Using PBE in Quantum ESPRESSO, we look for a crystal with an effective hole mass of 0.08 mₑ, within 0.02 mₑ, among 9 crystals of four elements. The candidates are calculated one by one.

The following table shows the minimum direct gap for all candidates, known from earlier calculations.

| candidate | minimum direct gap (eV) |
|---|---|
| Zn2SiGeN4 (Pc) | 2.5 |
| YSc2Al2N5 (Cm) | 1.5 |
| MgCd2Te2S (Imm2) | 0.9 |
| Rb2TaAgS4 (Fddd) | 2.6 |
| Al3InB2N6 (P3m1) | 1.0 |
| CaSiGe2S5 (Cm) | 1.2 |
| Al2In3As4P (Cm) | 0.4 |
| Li2Zn2AsP (R3m) | 0.9 |
| Mg2Zn5CdTe8 (R3m) | 0.9 |

Earlier results tell us something useful here: among crystals of four elements, the effective hole mass is mostly larger when the minimum direct gap is larger. The choice of candidates follows this trend.

Starting with Zn2SiGeN4, we get an effective hole mass of 0.70 mₑ.

The result is above the target. We therefore pick a crystal with a smaller minimum direct gap, CaSiGe2S5 (1.2 eV), and get 0.45 mₑ.

Since we are above the target, we move to a smaller minimum direct gap and try Al2In3As4P, with a minimum direct gap of 0.4 eV. This gives 0.09 mₑ.

This is within the tolerance, so this crystal is the one we were looking for.